### Finding a target lattice parameter a among crystals of the Cu3Au type

We have 10 crystals of the Cu3Au type. We want one whose lattice parameter a is 3.8517 Å, give or take 0.0300 Å. The lattice parameter a comes from LDA calculations in GPAW 26.7.0, one crystal after another. Each candidate has a known mean atomic mass, as follows:

| candidate | mean atomic mass (u) |
|---|---|
| VIr3 | 156.9 |
| YAu3 | 170.0 |
| Ni3Sb | 74.5 |
| HgPt3 | 196.5 |
| Ga3Rh | 78.0 |
| Ni3Au | 93.3 |
| FeCu3 | 61.6 |
| ScIn3 | 97.4 |
| Pt3Ru | 171.6 |
| Al3Rh | 46.0 |

We use a trend from earlier results. In crystals of the Cu3Au type, the lattice parameter a is mostly larger when the mean atomic mass is higher.

1. We calculate Al3Rh first. It gives 3.8184 Å.
2. Too low. We move to a higher mean atomic mass and pick FeCu3, whose mean atomic mass is 61.6 u. This gives 3.5397 Å.
3. The result for FeCu3 moved away from the target. This goes against the rule of thumb. So mean atomic mass is not all that counts. The search goes on. Since the result is too low, we choose a crystal with a higher mean atomic mass. This is ScIn3, at 97.4 u. Its result is 4.3868 Å.
4. From a straight line through the two most recent points, a mean atomic mass of about 74.8 u is expected to meet the target. Among those left, Ni3Sb (74.5 u) is nearest, and its result is 3.6374 Å.
5. A straight line through the last two results puts the target at a mean atomic mass of about 81.0 u. Of the remaining candidates, Ga3Rh comes nearest (78.0 u). It gives 3.8590 Å.

That matches the target. The search stops here.